Selecting among crystals of space group Pm by minimum direct gap

For 10 crystals of space group Pm, the minimum direct gap is calculated with PW91 in SIESTA 5.4.2, candidate by candidate, until one reaches 1.82 eV within 0.08 eV.

Earlier calculations provide the mean nearest-neighbour distance for the candidates as follows.

| candidate | mean nearest-neighbour distance (Å) |
|---|---|
| TaNbV2O10 | 1.79 |
| Al2GaSb2As | 2.59 |
| YScAl2N4 | 1.97 |
| ScAl2InN4 | 1.96 |
| TaVO5 | 1.83 |
| ScAl2BN4 | 1.78 |
| MgScGaSnN4 | 2.05 |
| BaCaTi2O6 | 2.03 |
| ScAl2GaN4 | 1.94 |
| Ga5In3N8 | 2.01 |

The choice of candidate follows a trend from earlier results for crystals of space group Pm: where the mean nearest-neighbour distance is larger, the minimum direct gap is mostly smaller. The search starts with MgScGaSnN4, which gives 1.12 eV. Since the value is below the target, a crystal with a smaller mean nearest-neighbour distance is chosen next. This is TaVO5, at 1.83 Å, and it gives 1.37 eV. With the value too low, ScAl2BN4 follows, with a smaller mean nearest-neighbour distance of 1.78 Å. It yields 2.58 eV. Drawing a straight line through the last two results places the target near a mean nearest-neighbour distance of 1.81 Å. Next is TaNbV2O10 (1.79 Å), which gives 1.79 eV. The value meets the target 1.82 eV within the tolerance, so this crystal is the result of the search.